We look for the biaxial strain in its plane at which the minimum direct gap of Bi2Te2S (single layer) equals 0.98 eV, allowing a tolerance of 0.01 eV. The answer comes from calculations with PBEsol in GPAW 26.7.0. All structures were first relaxed with PBE. Only then were the listed properties calculated, with a different method. Keep in mind that runs exist only for 0, +1, +2 and +4 %, so the answer must be one of these settings.

The search starts at +1 %, and the value there is 1.18 eV.

The value is above the target. One run alone does not show the direction, so we try 0 % next and obtain 1.25 eV.

A straight line through the last two runs reaches the target at about +3.9 %. The nearest available setting is +4 %, which gives 0.98 eV.

This is close enough to 0.98 eV to stop, after three runs in total.